At which biaxial strain in the (100) plane does the band gap of PtSnS4 (P2/m) come to 0.831 eV, within 0.010 eV? Calculations with PBE+D3(BJ) in VASP are used to answer this. No runs can be made at settings other than -1, -0.5, 0, +0.5 and +1 %.

The search begins at 0 %, which gives 0.718 eV. A second run at −1 % is needed to establish the direction, since the first value is too low. It gives 0.831 eV. The value falls inside the tolerance, which ends the search.